Searching crystals that contain silicon for a chosen volume per atom

Using LAK in VASP 6.6.1, we will calculate the volume per atom of 12 crystals that contain silicon one by one until we find one at 21.52 Å³, allowing a deviation of 0.50 Å³. To guide the choice, the table below gives the known mean atomic mass for every candidate.

\begin{tabular}{lrr}
\hline
candidate & structure & mean atomic mass (u) \\
\hline
Hf2SiGe & Pmmm & 114.4 \\
V2SiAs2S2 & P-6m2 & 49.1 \\
TiSi2O6 & C2 & 22.2 \\
SiSnC2 & P-4m2 & 42.7 \\
ZrNb3Si4 & Pm & 60.3 \\
Si5Ge3 & P3m1 & 44.8 \\
CdMoSiO6 & P312 & 36.9 \\
Si3Ge2 & R-3m & 45.9 \\
SiPb3 & P3m1 & 162.4 \\
HfSiO4 & P-3m1 & 45.1 \\
SiC & zinc blende & 20.0 \\
SiC & wurtzite & 20.0 \\
\hline
\end{tabular}

Since earlier results for crystals that contain silicon show that a higher mean atomic mass mostly comes with a larger volume per atom, the mean atomic mass gives us a hint about where to look.

Starting with HfSiO4, the calculation yields 22.17 Å³. The value lies above the target. A crystal with a lower mean atomic mass is therefore next: SiSnC2, whose mean atomic mass is 42.7 u. It gives 13.21 Å³. That falls short, so the next candidate is Si5Ge3, with a higher mean atomic mass of 44.8 u. Its result is 21.67 Å³. This crystal matches the target, which ends the search after three runs.